The task is to find the share of Al replaced by Hg at which ZrAl3 (I4/mmm) has a lattice parameter a of 4.047 Å, within 0.005 Å. I use r2SCAN calculations in VASP 6.6.1 for it. The available runs cover 0, 4.17, 8.33 and 16.67 %, with nothing in between.

The first run, at 16.67 %, gives 4.101 Å. The first run was made at an extreme of the available settings, and the value obtained was too high. Only the settings on one side therefore remain, and 8.33 % is taken next. It gives 4.050 Å. This meets the target 4.047 Å within the tolerance, so no further runs are needed.